Which of these 9 crystals that contain chlorine has an entropy at 298 K of 41 J/(K·mol of atoms), within 1 J/(K·mol of atoms)? Each candidate is calculated in turn, with PBEsol in VASP.

The table lists the volume per atom of each candidate. The values come from earlier calculations.

```
candidate   structure  volume per atom (Å³)
Cs2InAgCl6      Fm-3m                 27.98
InCl             Cmcm                 27.56
BaClF          P4/nmm                 22.48
Ca2NCl           R-3m                 18.53
Cs2RbCl3        P-3m1                 32.44
Sr2NCl           R-3m                 22.45
Cs2AgSbCl6      Fm-3m                 29.49
Ba2NCl           R-3m                 26.72
Rb4ICl3         Pm-3m                 39.21
```

The choice rests on earlier results for crystals that contain chlorine. In these, the volume per atom and the entropy at 298 K mostly rise together.

The search begins with Sr2NCl, whose entropy at 298 K is 32 J/(K·mol of atoms).

The last result is too low. So a crystal with a larger volume per atom is next: Cs2InAgCl6, with 27.98 Å³. It gives 46 J/(K·mol of atoms).

Draw a straight line through the last two results. The target falls at a volume per atom of roughly 26.00 Å³. Next: Ba2NCl, with 26.72 Å³. It gives 41 J/(K·mol of atoms).

This crystal matches the target 41 J/(K·mol of atoms). The search stops after three runs.